**Finding the thickness of a film with (010) faces that gives Sc2TeS2 (Immm) a chosen electron affinity**

At what thickness of a film with (010) faces does the electron affinity of Sc2TeS2 (Immm) reach 3.852 eV, within 0.020 eV? Calculations with r2SCAN in the unnamed code answer this. For this search, the available settings are 5.1, 7.6, 10.1 and 12.6 Å. Values in between cannot be calculated.

First try: 10.1 Å. This gives 4.162 eV. Too high, then. With one run, the direction is not yet clear. We try 7.6 Å next and get 4.130 eV.

Right direction, too short a step. We go on to 5.1 Å and get 3.855 eV. Close enough. The target of 3.852 eV is reached, and the search ends after three runs.

For reference, every run is listed below in sequence.

```json
[
  {"thickness (Å)": 10.1, "electron affinity (eV)": 4.162},
  {"thickness (Å)": 7.6, "electron affinity (eV)": 4.130},
  {"thickness (Å)": 5.1, "electron affinity (eV)": 3.855}
]
```